Searching crystals that contain silver for a target band gap

Which of 10 crystals that contain silver has a band gap of 0.79 eV, within 0.10 eV? We calculate the band gap for one candidate at a time, using MS-PBEl in VASP 6.6.1. For each candidate, the formation energy is already known from earlier calculations. The table shows these values.

```
candidate,structure,formation energy (eV/atom)
AgAu3,Pmm2,-0.03
AlGa2Ag3O6,C2/m,-1.43
AgPbBO4,I-4,-1.07
YAgO2,P6_3/mmc,-2.28
AgSnBO4,I-4,-1.36
Ga2CuAgSe4,I-4,-0.40
LaAgO3,cubic perovskite,-1.48
AgGeBO4,I-4,-1.49
AgSiBO4,I-4,-1.97
InAg3,I4/mmm,-0.07
```

The choice was guided by earlier results for crystals that contain silver. In that group, those with a higher formation energy mostly have a smaller band gap. Our first candidate is AgSiBO4, with a calculated band gap of 2.84 eV. This is too high. So we pick a crystal with a higher formation energy: AgPbBO4, with -1.07 eV/atom. It gives 0.00 eV. From the last two results, a straight line suggests a formation energy near -1.32 eV/atom. We take AgSnBO4, whose formation energy is -1.36 eV/atom. The result is 0.81 eV. This result is within the tolerance, so the search is over. This is the crystal we wanted.